We seek the biaxial strain in the (001) plane at which the density of Zr2HfMoC2N2 (Cm) comes to 8.68 g/cm³, within 0.01 g/cm³. Each run is a calculation with PBEsol in VASP. Runs are possible at 0, +0.75, +1.5 and +2.25 % and at no other setting.

Starting at 0 %, we obtain 8.75 g/cm³. The current value is too high. Since stretching a crystal usually lowers its density, the setting should move accordingly. The next run uses +1.5 %. Its value is 8.61 g/cm³. A linear estimate from the last two runs puts the target near +0.75 %. We run at +0.75 %, the closest available setting, and obtain 8.68 g/cm³. The tolerance is satisfied. The search therefore ends.